Our task is to find the biaxial strain in the (0001) plane at which ScAu2BiO4 (P-3m1) has an in-plane stress of 1.524 GPa, within 0.200 GPa. We shall do this by running SevenNet-l3i5 calculations in SevenNet. Only the following settings are available for the runs: -1.5, -0.75, +0.75 and +1.5 %.

At +0.75 %, the first run comes out at 0.792 GPa.
At the moment the value is too low. It helps to recall that more stretching needs more tensile stress. Following this, we choose +1.5 %, and the result is 1.574 GPa.
This is near enough to 1.524 GPa, so we stop after two runs.